# Finding the thickness of a film with (11-20) faces that gives LiCuS (P6_3/mmc) a target ionisation energy

This search looks for the thickness of a film with (11-20) faces that brings the ionisation energy of LiCuS (P6_3/mmc) to 5.62 eV, to within 0.04 eV, using r2SCAN calculations in the unnamed code. The set of permitted settings is limited to 3.9, 5.8, 7.8 and 9.7 Å.

The first run, at 3.9 Å, gives 4.20 eV.

With the first run at an end of the range and its value too low, only one direction is left to explore. The workflow continues with 5.8 Å: 5.40 eV.

Not far enough yet, so the search continues in the same direction to 7.8 Å, which gives 5.54 eV.

The direction was right, the step too small. Continuing to 9.7 Å gives 5.64 eV.

The target of 5.62 eV is met within the tolerance after four runs.